### Exercise: setting the mean nearest-neighbour distance of Ta2Mo2O11 (R-3m) by changing the pressure

The goal is to find the pressure that brings the mean nearest-neighbour distance of Ta2Mo2O11 (R-3m) to 1.810 Å, with a tolerance of 0.001 Å. Each run is a PBE+D3(BJ) calculation in VASP. The settings you can choose from are 0, 2, 4 and 8 GPa, and nothing in between can be run.

Our first run is at 0 GPa. The result is 1.814 Å.

At this point the result is too high, and pressure usually brings the atoms closer together. The search therefore continues with 4 GPa, which yields 1.807 Å.

From a straight line through the last two points, the target should lie near 2.3 GPa. The closest setting we can use is 2 GPa, and there the result is 1.810 Å.

This is within the tolerance, so the search ends here.